Calculations with PBEsol in the unnamed code are used to find the share of Th replaced by Gd at which the formation energy of ThFe3 (R-3m) comes to -0.0554 eV/atom, within 0.0030 eV/atom. Runs are possible at 0, 33.3, 66.7 and 100 % and at no other settings.

A first run was made at 100 %, giving -0.0006 eV/atom.

The first run used an extreme setting and gave too high a value. The search can therefore proceed in one direction only, and 66.7 % is selected next. The result is -0.0245 eV/atom.

Drawing a straight line through the last two results gives about 24 % for the target. At 33.3 %, the nearest setting available, -0.0428 eV/atom was found.

According to a straight line through the last two points, the target lies at about 10 %. A run at the nearest setting, 0 %, yielded -0.0554 eV/atom.

The value is accepted, since it falls within the tolerance of the target. The search ends after four runs.